To find the biaxial strain in the (001) plane at which Ba2ZrTe4 (I4/mmm) attains a density of 5.43 g/cm³, within 0.01 g/cm³, we performed a series of PET-OMat-S calculations with UPET 0.3.1. Since runs are possible only at -2.4, -1.6, -0.8 and 0 %, the answer is restricted to these values.

At −1.6 %, the initial run gives 5.37 g/cm³.

It is known that stretching a crystal usually lowers its density. As the current result was too low, this pointed to −2.4 % as the next setting, and the run there gave 5.43 g/cm³. This value lies within the tolerance, so the search was complete after two runs.